For MgZn2CdTe4 (Pmm2), the goal is a mean nearest-neighbour distance of 2.7368 Å, with a tolerance of 0.0006 Å. The setting to vary is the strain along [010] under uniaxial stress, and each run is a PBE calculation in VASP 6.6.1. The available runs cover 0, +1.5, +3 and +4.5 % and nothing in between.

We start at 0 % and obtain 2.7282 Å. It is known that stretching a crystal usually moves its atoms apart. With the current value too low, the search moves to +1.5 % and obtains 2.7334 Å.

A straight line through the last two runs reaches the target at about +2.5 %. The nearest available setting is +3 %, which gives 2.7371 Å. This lies close enough to the target to end the search.